For HfSiGe2O8 (P3), a density of 3.30 g/cm³ is targeted, with a tolerance of 0.01 g/cm³. The biaxial strain in the (0001) plane is varied, and each setting is calculated with CHGNet 0.3.0 in the chgnet package. The search is restricted to -1.2, 0, +1.2 and +2.4 %, since runs are possible at these settings alone.

The search begins at 0 %, which gives 3.43 g/cm³.

The last result was too high. The correction follows from the fact that stretching a crystal usually lowers its density. The next run was made at +2.4 %. This gave 3.30 g/cm³. The target was 3.30 g/cm³, and this result lies within the tolerance. The search therefore ends.